The task is to find the biaxial strain in the (100) plane at which PbO2 (Pbcn) has a density of 9.726 g/cm³, to within 0.010 g/cm³. Calculations with PBEsol, performed in VASP, provide the answer. Only the settings -1, 0, +1 and +2 % can be used in the calculations.

The first run, at +1 %, gives 9.561 g/cm³. Because the current value is too low and stretching a crystal usually lowers its density, the setting is moved accordingly. The run at 0 % gives 9.640 g/cm³. According to a straight line through the last two points, the target lies at roughly -1.1 %. At -1 %, the nearest available setting, the value is 9.731 g/cm³. This result lies within the tolerance of the target, and the search ends here.